The aim is to find the strain along [001] under uniaxial stress at which Nb2O5 (Pmmn) has a uniaxial stress of −3.09 GPa, to within 0.50 GPa. The runs use CHGNet 0.3.0 in the chgnet package. Only the settings -2, -1, +1 and +2 % are available, so the search is limited to these values.

We start at +2 % and get 1.84 GPa. The current value is too high. From physics, more stretching needs more tensile stress. That points us to +1 %, and the run gives 0.72 GPa. A straight line through the last two runs reaches the target at about −2.4 %. The nearest available setting is −2 %, which gives −4.23 GPa. The linear estimate from the last two runs puts the target near −1.3 %. We run at −1 %, the closest setting available, and get −1.91 GPa. We end the search without a match. The neighbouring settings −2 % and −1 % bracket the target of −3.09 GPa, yet both miss the tolerance. −2 % comes closest, giving −4.23 GPa, and a linear estimate puts the target at about −1.5 %.

The table below lists all runs described above, in the order in which they were made.

| strain (%) | uniaxial stress (GPa) |
|---|---|
| 2 | 1.84 |
| 1 | 0.72 |
| −2 | −4.23 |
| −1 | −1.91 |